### The formation energy across crystals of space group Pm and how to locate a target value

The task is to find, among 12 crystals of space group Pm, one whose formation energy is -0.88 eV/atom to within 0.04 eV/atom. Each candidate is calculated in turn with r2SCAN+rVV10 in the unnamed plane-wave code. Earlier calculations provide the volume per atom for all candidates, listed here.

```
candidate    volume per atom (Å³)
ZnSnS2                       25.5
Ge4Te2SeS                    25.6
Ga2Bi2Te3S3                  26.9
PtMoSeS3                     20.6
Sn4Te2SeS                    29.4
Pb4Te2SeS                    31.9
CrTeO6                       13.7
Re2Mo2Te7Se                  25.2
Cr3WO12                      11.7
Ge2Sn2Se3S                   24.8
Pd3PtSi3Ge                   15.1
Ni3RuSi4                     12.2
```

The search is guided by a trend seen in earlier results for crystals of space group Pm, where a larger volume per atom mostly goes with a higher formation energy.

We start with Cr3WO12. Its formation energy is -1.75 eV/atom.

That is too low, so we turn to a crystal with a larger volume per atom: Ge4Te2SeS, with 25.6 Å³. It gives -0.11 eV/atom.

Fitting a straight line through the last two points, we aim for a volume per atom of about 19.1 Å³. That leads us to PtMoSeS3 (20.6 Å³), which gives -0.50 eV/atom.

The linear estimate gives a volume per atom of about 15.7 Å³. The nearest candidate left is Pd3PtSi3Ge, whose volume per atom is 15.1 Å³, and its result is -0.53 eV/atom.

Since we are above the target, we move to a smaller volume per atom. The candidate is Ni3RuSi4 (12.2 Å³), and it gives -0.54 eV/atom.

After five runs, the search ends without a match. The results so far, together with the rule that guided the search, place the wanted crystal at a volume per atom between 11.7 Å³ and 12.2 Å³, but none of the untried candidates falls in that range. The closest result was that of Ni3RuSi4, at -0.54 eV/atom.